The effective electron mass of 14 crystals of space group C2/m is calculated one by one with PBEsol (VASP 6.6.1) until one reaches 0.243 mₑ within 0.050 mₑ. From earlier calculations, minimum direct gap is already available for each candidate:

```
candidate   minimum direct gap (eV)
Sr2TaAlO6                       3.6
GaInCu2O4                       0.7
TlCu7O4                         0.5
Ca2TaBiO6                       2.4
Ta8Ag2O21                       2.3
NbGaO4                          3.8
Li2LaBiS4                       2.2
ScAl6GaN8                       2.8
Sc2Al2InN5                      1.9
NaTlSb2Te4                      0.7
InBiO3                          1.9
Mg3ZnO4                         3.6
Sr2PtTeO6                       2.1
YSc3Al2N6                       0.4
```

The choice of candidates relies on earlier results for crystals of space group C2/m, in which a larger minimum direct gap has mostly come with a larger effective electron mass. GaInCu2O4 first. Result 0.456 mₑ. Above target. The next candidate, YSc3Al2N6, has a smaller minimum direct gap of 0.4 eV and returns 0.215 mₑ. That meets the target of 0.243 mₑ, so this crystal is the one looked for. Stopped after two runs.